### Mean nearest-neighbour distance as a selection criterion within crystals that contain oxygen

Among 11 crystals that contain oxygen, which has a mean nearest-neighbour distance of 2.6622 Å, within 0.0200 Å? To find out, we calculated the mean nearest-neighbour distance of one candidate at a time with LDA in GPAW. We list below the mean atomic mass of all candidates, which is known beforehand.

| candidate | structure | mean atomic mass (u) |
|---|---|---|
| Y2O3 | P6/mmm | 45.16 |
| SiGeO4 | I-4 | 27.45 |
| WO3 | Cmcm | 57.96 |
| MgZnO2 | Cmmm | 30.42 |
| ScInSeO2 | P2/m | 54.15 |
| BaSrPb2O6 | P4/mmm | 73.53 |
| LaCoO3 | R-3c | 49.17 |
| Ti4O | Pm-3m | 41.49 |
| Pb2SO | R-3m | 115.61 |
| Li4GeO4 | Cmcm | 18.27 |
| AlCu3Rh2O6 | C2/m | 43.29 |

The choice is guided by earlier results for crystals that contain oxygen: those with a higher mean atomic mass mostly also have a larger mean nearest-neighbour distance.

Starting with LaCoO3, we obtain a mean nearest-neighbour distance of 1.9954 Å. Too low a value calls for a higher mean atomic mass. The next candidate is Pb2SO, at 115.61 u, and it gives 2.6689 Å. The search is complete: this is the crystal being looked for.